### Which biaxial strain in the (001) plane gives Al2Ga3As5 (I-4m2) the wanted strain normal to the plane

I looked for the biaxial strain in the (001) plane that gives Al2Ga3As5 (I-4m2) a strain normal to the plane of -1.3 %, allowing 0.2 % either way. The calculations use PBEsol in VASP. The available runs cover -2, -1, +1 and +2 % and nothing in between.

The run at +2 % comes out at -1.9 %. At this point the value was too low, and it is known that a crystal that is stretched in a plane usually gets thinner across it. Following that, I tried -1 %, which gave 0.9 %. A straight line through the last two runs reaches the target at about +1.4 %. The nearest setting available is +1 %, which gives -1.0 %. Neither +1 % nor +2 % gives a result within the tolerance, although these neighbouring settings bracket the target of -1.3 %. +1 % is the closer of the two, with -1.0 %. If the value changes linearly between them, the target lies at about +1.3 %.